Tuning the mean nearest-neighbour distance of SnSb2O4 (R-3m) through the pressure

At what pressure does the mean nearest-neighbour distance of SnSb2O4 (R-3m) come to 2.3170 Å, within a tolerance of 0.0005 Å? This is settled by calculations at the r2SCAN+D3(BJ) level in the unnamed plane-wave code. Calculations are, however, available only at 0, 0.5, 1 and 2 GPa, so the answer must be drawn from these settings alone.

A first calculation at 0 GPa produces 2.3194 Å. Because pressure usually brings the atoms closer together, a value that is too high indicates which side of the range to explore. The next run, at 1 GPa, yields 2.3141 Å. A straight line through the last two runs reaches the target at about 0.45 GPa. The nearest available setting is 0.5 GPa, which gives 2.3169 Å. With the target met to within the tolerance, nothing further is required.